### The biaxial strain in the (010) plane at which Nb4AsP3 (C2) attains a given in-plane stress

The question is at which biaxial strain in the (010) plane the in-plane stress of Nb4AsP3 (C2) reaches 7.35 GPa, within 0.70 GPa. Calculations with PBEsol in VASP 6.6.1 answer it. Calculations are available only at -2, -1, +1 and +2 %.

Starting at -1 %, the result is -3.79 GPa. The value so far is too low. Since more stretching needs more tensile stress, the next setting is +2 %, which gives 7.27 GPa. This falls within the tolerance, which concludes the search.